Searching crystals with the rock-salt structure for a given transverse speed of sound

The task is to find, among 10 crystals with the rock-salt structure, one whose transverse speed of sound is 2.765 km/s to within 0.100 km/s. Each candidate is calculated separately with optB88-vdW in CP2K. Earlier calculations give the mean nearest-neighbour distance of each candidate, as listed in the table below.

| candidate | mean nearest-neighbour distance (Å) |
|---|---|
| TaP | 2.54 |
| TiC | 2.17 |
| ZrN | 2.31 |
| HfN | 2.26 |
| TaSi | 2.58 |
| HfC | 2.32 |
| TiN | 2.13 |
| GeS | 2.76 |
| VC | 2.08 |
| NbC | 2.25 |

In crystals with the rock-salt structure, as earlier results show, the transverse speed of sound is mostly lower where the mean nearest-neighbour distance is larger. This points to which candidate to take.

1. Our first choice is NbC, and its transverse speed of sound is 5.079 km/s.
2. The value exceeds the target, which points to a crystal with a larger mean nearest-neighbour distance. TaSi has 2.58 Å, and its calculation gives 2.684 km/s.

This crystal meets the target of 2.765 km/s within the tolerance, so it is the one we wanted.